The task is to determine the biaxial strain in the (0001) plane that brings the band gap of GaAlN2 (P3m1) to 3.666 eV within 0.020 eV. All runs use HSE06@PBE in GPAW. Structures: relaxed in advance with PBE, not with the method used for these values. Calculations can be carried out for 0, +0.75, +1.5 and +2.25 % only, and at no other setting.

The search starts at 0 %, which gives 3.986 eV.

Result of the first run, made at an extreme setting: too high. This leaves settings on one side only. +1.5 % is run next and gives 3.802 eV.

Drawing a straight line through the last two points puts the target near +2.61 %. The run at +2.25 %, the closest available setting, gives 3.658 eV.

This is within tolerance of the target, and the search ends.